**Search over biaxial strain in the (001) plane for a given volume per atom of TaVO4 (I4_1md)**

The aim is to find the biaxial strain in the (001) plane at which the volume per atom of TaVO4 (I4_1md) reaches 11.26 Å³, to within 0.03 Å³. This is answered with PET-OMat-S calculations in UPET. Calculations can be run only at the following settings: -2, -1, 0, +1 and +2 %.

Starting at +1 % yields 11.68 Å³. It is known that stretching a crystal usually gives it more volume. With the present value too high, the search therefore moves to -1 %, which returns 11.39 Å³.

The last two points, joined by a straight line, meet the target at around -1.9 %. Taking the nearest available setting, -2 %, the result is 11.26 Å³. The result is within tolerance, which concludes the search.